This search uses SevenNet-l3i5 in SevenNet to find out at which biaxial strain in the (001) plane the strain normal to the plane of W2MoSi3Ge3 (Cm) comes to 1.196 %, within 0.100 %. Runs can be done only at -1.5, -0.75, +0.75 and +1.5 %, and at no other settings.

First up is -0.75 %, giving 0.611 %.

So far the result is too low, and a crystal that is stretched in a plane usually gets thinner across it. That points to -1.5 %, and the run there gives 1.262 %.

Close enough to 1.196 %, so no further runs are needed.